Here we have 8 crystals that contain tantalum. We want one whose mean nearest-neighbour distance is 1.845 Å, give or take 0.020 Å. The runs use optB88-vdW in SIESTA, one candidate at a time.

For each candidate we already know the mean atomic mass:

```
candidate	structure	mean atomic mass (u)
TaBi2SbCl2	P-6m2	132
Ta2Mo3	R-3m	130
TaS2	R-3m	82
Ta2SeO3	P3m1	81
TaNbP2	P-6m2	84
TaAl3	I4/mmm	65
TaVCdO6	Cm	49
TaBiBr8	P2/m	103
```

The mean atomic mass helps us here. In earlier results for crystals that contain tantalum, crystals with a higher mean atomic mass mostly also had a larger mean nearest-neighbour distance.

We start with TaBiBr8. The result is 2.602 Å. This is too high. So we pick a crystal with a lower mean atomic mass: TaVCdO6, with 49 u. It gives 1.859 Å. So this is the crystal we were looking for.